**The biaxial strain in the (001) plane at which Ta2O5 (C2/c) reaches a target mean nearest-neighbour distance**

Using PBEsol in VASP, we look for the biaxial strain in the (001) plane at which the mean nearest-neighbour distance of Ta2O5 (C2/c) comes to 1.9119 Å, with a tolerance of 0.0009 Å. Our runs are limited to the settings -1.2, 0, +1.2 and +2.4 %.

We begin with a run at −1.2 %, which gives 1.8936 Å. The current value is too low, and stretching a crystal usually moves its atoms apart. The next setting is therefore 0 %. It returns 1.8990 Å.

From a linear estimate based on the last two runs, we expect the target near +2.9 %. We run at +2.4 %, the closest available setting, and obtain 1.9123 Å. At +2.4 % we obtain 1.9123 Å, which matches the target of 1.9119 Å within the tolerance, after three runs in total.